### Tuning the volume per atom of In3Ag2 (C2/m) through the pressure

The question here is at which pressure the volume per atom of In3Ag2 (C2/m) reaches 20.59 Å³, within 0.06 Å³, and we answer it with PBEsol calculations in the unnamed code. What we have to work with is a fixed set of settings, namely 0, 0.5, 1 and 2 GPa.

Beginning at 0 GPa, the result is 21.11 Å³. The value so far is too high, and since pressure lowers the volume per atom, the next setting to try is 0.5 GPa, which gives 20.94 Å³.

From the last two runs, a straight line suggests about 1.53 GPa. So 2 GPa is next, being the nearest we have, and it comes out at 20.48 Å³. With the target bracketed by 0.5 GPa and 2 GPa, 1 GPa is the natural next setting. It gives 20.78 Å³. So 1 GPa and 2 GPa sit next to each other in the list of settings, and the target, 20.59 Å³, falls between their results, yet neither is close enough. The best we can do is 2 GPa, which gives 20.48 Å³. Drawing a straight line between the two results, the target would be reached at about 1.63 GPa.